## Choosing from crystals that contain antimony by effective electron mass

To find which of 13 crystals that contain antimony comes within 0.030 mₑ of an effective electron mass of 0.586 mₑ, I ran PBEsol in VASP for one candidate at a time.

Below is the band gap of each candidate, taken from earlier calculations.

| candidate | band gap (eV) |
|---|---|
| ZnSiSbAs (C2) | 0.30 |
| Al4BiSb3 (Cm) | 0.72 |
| AlGaSbN3 (Cc) | 1.38 |
| VFeSb (half-Heusler) | 0.32 |
| Ca4SbAsSe (P3m1) | 1.11 |
| Na2Mg2SbAs (Pmma) | 1.00 |
| Al2Ga2SbAs3 (P-4m2) | 0.66 |
| GaSb2N3 (Cm) | 0.73 |
| BaSb2O6 (P-31m) | 3.01 |
| Al2GaIn2Sb5 (C2) | 0.43 |
| Hf2TlSbO6 (Amm2) | 2.59 |
| BiSbO3 (R-3) | 1.88 |
| Al2In2Sb3As (Fmm2) | 0.39 |

Earlier results for crystals that contain antimony show that those with a larger band gap mostly have a larger effective electron mass. I used this to choose the candidates.

The search begins with Al2GaIn2Sb5, whose effective electron mass is 0.029 mₑ. Too low. I moved to a larger band gap with BiSbO3 (1.88 eV), which gives 0.746 mₑ. A straight line through the last two results puts the target at a band gap of about 1.56 eV. Of those left, AlGaSbN3 comes nearest (1.38 eV), and it gives 0.600 mₑ. So this crystal is the one that was wanted, and no further candidates need to be checked.